**Adjusting the pressure to set the mean nearest-neighbour distance of Sc7InN8 (P2/m)**

The aim was to find the pressure that brings the mean nearest-neighbour distance of Sc7InN8 (P2/m) to 2.209 Å, within a tolerance of 0.002 Å, on the basis of PET-OMat-S calculations carried out in UPET 0.3.1. Runs can be carried out only at 0, 3, 6 and 12 GPa, with no intermediate settings.

We began at 0 GPa, which yields 2.250 Å. It is known that pressure usually brings the atoms closer together. As the value reached so far is too high, the search moves to the side this points to, where 3 GPa gives 2.239 Å. From a straight line through the last two points, the target should lie at roughly 11.2 GPa. The run at 12 GPa, the nearest setting available, yields 2.210 Å. The result lies close enough to 2.209 Å to fall within the tolerance, and no further runs are needed.